Here the goal is a shear modulus of 33.1 GPa, to within 2.0 GPa, among 12 crystals that contain oxygen. I did the calculations one by one with SevenNet-l3i5 in SevenNet 0.13.0.

I collected the formation energy of the candidates from earlier calculations in this table:

```
candidate  structure  formation energy (eV/atom)
Tl2CO           P3m1                       0.543
Sc4SeS2O3         C2                      −2.459
Sc2ZnO4       spinel                      −2.910
HgGeSnO          R3m                      −0.194
Sc4ZnCdO8      F-43m                      −2.865
Li2SnTeO6         R3                      −1.546
ZrGe2S2O4         P1                      −1.560
GaBiO3      P6_3/mmc                      −1.445
TiSnPb2O6       Pmm2                      −1.840
Y3GaCu4O8       C2/m                      −2.062
Hf2SiGeO8       Cmmm                      −2.719
LaTeO           Cmce                      −2.463
```

Earlier results for crystals that contain oxygen suggest that the shear modulus is mostly lower when the formation energy is higher. That guided my choice. I began with Sc4ZnCdO8. Its shear modulus comes out at 56.8 GPa. Since the value is too high, the next choice is Y3GaCu4O8, whose formation energy is higher at −2.062 eV/atom. The result is 33.4 GPa. So this is the crystal I was looking for.